## Finding the biaxial strain in the (0001) plane at which Sc2Zn2P2C (P-6m2) has the mean nearest-neighbour distance we want

Take Sc2Zn2P2C (P-6m2). We change its biaxial strain in the (0001) plane until the mean nearest-neighbour distance is 2.2283 Å, within 0.0010 Å. The calculations are PET-MAD-S 1.6, done in UPET. The catch is that runs exist for -3.6, -2.4, -1.2 and 0 % and for nothing in between.

We start at −3.6 %. The result is 2.2193 Å. The value came out too low. What we know is that stretching a crystal usually moves its atoms apart. So −2.4 % is the sensible next step. It gives 2.2282 Å. This is close enough to 2.2283 Å. We are done, after two runs.